The goal here is to find, among 12 crystals of space group Immm, a crystal with a longitudinal speed of sound of 6.296 km/s, within 0.090 km/s. Each candidate is calculated separately with PET-OMat-S in UPET.

We start from the mean nearest-neighbour distance of each candidate, which earlier calculations have already provided:

| candidate | mean nearest-neighbour distance (Å) |
|---|---|
| AlCo2Ir | 2.508 |
| Mg3Te2Se | 2.851 |
| Pd2Pt4Si2Ge | 2.484 |
| CoIr2Si6 | 2.368 |
| Co3Ir2 | 2.470 |
| Hf3V2N5 | 2.161 |
| TaW3Si8 | 2.638 |
| CuAgAu2Sn2 | 2.761 |
| Ni4RuSi10 | 2.349 |
| NbCr4N5 | 2.053 |
| Ni2Pd | 2.542 |
| Fe3Co | 2.459 |

For crystals of space group Immm, a larger mean nearest-neighbour distance has mostly gone together with a lower longitudinal speed of sound in earlier results, and this helps us decide which candidate to try. First, we calculate Ni2Pd. The result is 5.258 km/s. The value falls short of the target, so we go to a smaller mean nearest-neighbour distance. For Ni4RuSi10 (mean nearest-neighbour distance 2.349 Å), the result is 6.563 km/s. The linear estimate from the last two results is a mean nearest-neighbour distance of about 2.388 Å. The closest remaining candidate is CoIr2Si6, with 2.368 Å, and it yields 5.339 km/s. After three runs, the search ends without a match. From the results so far and the rule that guided the search, the crystal we are looking for should have a mean nearest-neighbour distance between 2.349 Å and 2.368 Å. However, none of the untried candidates falls in that range. The closest result was that of Ni4RuSi10, at 6.563 km/s.